Which of these 12 crystals of space group I-42d that contain oxygen has a band gap of 5.7 eV, within 0.2 eV? We calculate the band gap with PBE in VASP 6.6.1, one candidate at a time. For every candidate we already know the mean atomic mass, as the following table shows.

| candidate | mean atomic mass (u) |
|---|---|
| Mg2SiO4 | 20.1 |
| MgZnO2 | 30.4 |
| AlCuO2 | 30.6 |
| RbPH2O4 | 22.8 |
| SiO2 | 20.0 |
| CuBO2 | 26.6 |
| Zn2SiO4 | 31.8 |
| GaAgO2 | 52.4 |
| KCoO2 | 32.5 |
| KNiO2 | 32.4 |
| AgBO2 | 37.7 |
| SnO2 | 50.2 |

Earlier results for crystals of space group I-42d that contain oxygen suggest a trend: a higher mean atomic mass usually comes with a smaller band gap. The choice of candidates follows this trend.

Our first calculation is for SnO2, with a result of 2.3 eV. Too low. We therefore choose KCoO2, with a lower mean atomic mass of 32.5 u, and obtain 0.0 eV. With KCoO2, the result moved away from the target although the mean atomic mass pointed the other way. We take this into account and go on. To bring the result up, we pick a crystal with a lower mean atomic mass, namely SiO2 at 20.0 u. The calculation gives 5.7 eV. This crystal meets the target of 5.7 eV within the tolerance, so it is the one we were looking for. The search took three runs.